Shear strain between [1-100] and [11-20] and the minimum direct gap of ScAlGaN3 (P3m1)

The aim is to find the shear strain between [1-100] and [11-20] at which the minimum direct gap of ScAlGaN3 (P3m1) reaches 3.192 eV, within 0.020 eV. Calculations with HSE06 in VASP 6.6.1 are used to answer this. For the relaxation of the structures, which was done first, PBE was used. Because the runs were restricted to 0, +1.8, +3.6 and +5.4 %, intermediate settings are not considered here.

The first run, at 0 %, gives 3.302 eV. Because the opening run at the extreme end of the range already produced a value above the target, the search could move in one direction only. At +3.6 % the result was 3.061 eV. From a straight line through the latest two points, the target is expected at about +1.6 %. The next run therefore uses +1.8 %, the closest available setting, and yields 3.183 eV. In total three runs were needed, as this result falls within the tolerance.